We look for a crystal among 12 crystals that contain vanadium with a formation energy of −0.81 eV/atom, to within 0.10 eV/atom. Each candidate is calculated separately, using r2SCAN+D3(BJ) in the unnamed code. To guide the choice, here is the mean atomic mass of every candidate, known before the search.

```
candidate  structure  mean atomic mass (u)
VMo3Te8           Pm                 113.3
VMo3Te2S6         Pm                  65.5
V2Al          I4/mmm                  43.0
V2O5            Pmmn                  26.0
Nb3VC2          P3m1                  58.9
VSi2          P6_422                  35.7
Li2VO2F         C2/m                  19.3
V3GeS8          Immm                  40.2
V2Sn          I4/mmm                  73.5
VMoO5           P4/n                  32.4
YVO4          I4_1/a                  34.0
ScVO4         I4_1/a                  26.6
```

Earlier results for crystals that contain vanadium show that those with a higher mean atomic mass mostly have a higher formation energy. This guides which candidate to try next. Our first calculation, for YVO4, gives a formation energy of −3.30 eV/atom. The result is below the target. We move to a crystal with a higher mean atomic mass, V2Sn at 73.5 u, and obtain −0.11 eV/atom. A straight line through the last two results puts the target at a mean atomic mass of about 64.8 u. Of the candidates left, VMo3Te2S6 comes nearest (65.5 u), and it gives −0.80 eV/atom. Its result is within the tolerance, so the search stops here with this crystal as the answer.